Choosing the strain along [100] under uniaxial stress at which Sr2MgMoO6 (I4/m) attains a required volume per atom

For Sr2MgMoO6 (I4/m), which strain along [100] under uniaxial stress gives a volume per atom of 12.164 Å³, within 0.020 Å³? We answer this with calculations in the unnamed plane-wave code, using PBEsol. A run may be requested at -2.4, -1.2, 0, +1.2 and +2.4 %, but not at any other setting.

The search starts at +2.4 %. The result there is 12.319 Å³. As things stand the result is too high. We know that stretching a crystal usually gives it more volume, and this points towards +1.2 %. That setting gives 12.240 Å³. Drawing a straight line through the last two results, we expect the target at about 0.0 %. The nearest setting we can use is 0 %. It gives 12.163 Å³. Since this is close enough to 12.164 Å³, the search ends at this point.